The aim here is to find the pressure at which the volume per atom of SrIrPb2O6 (Fm-3m) reaches 14.437 Å³, within 0.050 Å³. Calculations with CHGNet 0.3.0 in the chgnet package provide the answer. Runs are available at 0, 3, 6, 9 and 12 GPa and at no other settings.

To begin with, a run at 0 GPa gives 15.790 Å³. It is known that pressure lowers the volume per atom. Since the value found so far is too high, the search shifts accordingly to 6 GPa, where the result is 14.899 Å³. A straight line through the last two runs reaches the target at about 9.1 GPa. The nearest available setting is 9 GPa, which gives 14.593 Å³. That moved in the right direction without quite getting there, and a run further on at 12 GPa gives 14.320 Å³. Settings 9 GPa and 12 GPa sit next to each other in the available range, and the target of 14.437 Å³ falls between their results. Neither is close enough to count, however. The best that can be offered is 12 GPa, which gives 14.320 Å³, together with a linear estimate of about 10.7 GPa for where the target would be reached.

Taken together, the calculations described so far appear in the following table in the order in which they were run.

| pressure (GPa) | volume per atom (Å³) |
|---|---|
| 0 | 15.790 |
| 6 | 14.899 |
| 9 | 14.593 |
| 12 | 14.320 |